FeNiPt2 (P4/mmm): choosing the strain along [001] under uniaxial stress to reach a target volume per atom

The question here is at which strain along [001] under uniaxial stress the volume per atom of FeNiPt2 (P4/mmm) reaches 13.60 Å³, within 0.01 Å³. We answer it with SevenNet-0 calculations in SevenNet 0.13.0. For this question the available settings are -2, -1, 0, +1 and +2 %. Intermediate values cannot be run.

At -1 %, the first calculation gives 13.53 Å³. The result so far is too low, and stretching a crystal usually gives it more volume. On that basis the search continues with 0 %, which returns 13.57 Å³. A straight line through the last two runs reaches the target at about +0.7 %. The nearest available setting is +1 %, which gives 13.61 Å³. Since this is within the tolerance, we stop here.